**A search over the biaxial strain in the (001) plane for a given maximum atomic spin moment of V3MoO8 (C2/m)**

Task: find the biaxial strain in the (001) plane that gave V3MoO8 (C2/m) a maximum atomic spin moment of 0.79 μB, to within 0.03 μB. The calculations were done with PBEsol in the unnamed code. Calculations were limited to the settings -1.5, -0.75, 0, +0.75 and +1.5 %.

The first run, at 0 %, gave 0.89 μB.

Too high, but one run alone did not reveal which way to move. A run at −1.5 % followed and gave 0.70 μB.

Drawing a straight line through the last two results, we estimated the target at about −0.79 %. We ran at −0.75 %, the nearest available setting, and obtained 0.84 μB.

The settings −1.5 % and −0.75 % were neighbours, and the target of 0.79 μB lay between their results. Neither result fell within the tolerance, so the search ended without a match. The closer of the two was −0.75 %, with 0.84 μB. A straight line between the two results reached the target at about −1.02 %.